The aim is to identify which of 11 crystals of space group Pnma has a formation energy of −1.5143 eV/atom, within 0.0500 eV/atom. The formation energy is calculated for one candidate at a time with AM05 in SIESTA 5.4.2. Values of mean nearest-neighbour distance from earlier calculations are given for all candidates in the following table.

```
candidate  mean nearest-neighbour distance (Å)
HfMoSi                                   2.565
TiTaSi                                   2.564
HfPtSi                                   2.548
ZrTaSi                                   2.641
AgAuS                                    2.433
HfPdSi                                   2.547
CsPbBr3                                  3.132
PtSi                                     2.434
CuAgS                                    2.333
PdSi                                     2.437
HfTaSi                                   2.625
```

The choice of candidates is guided by earlier results for crystals of space group Pnma, in which a larger mean nearest-neighbour distance mostly goes with a lower formation energy. A first calculation for ZrTaSi gave a formation energy of −0.8085 eV/atom. To bring the value down, the search moved to a larger mean nearest-neighbour distance: CsPbBr3, with 3.132 Å, gave −1.4875 eV/atom. The target of −1.5143 eV/atom is thereby met within the tolerance, and this crystal is identified as the one sought.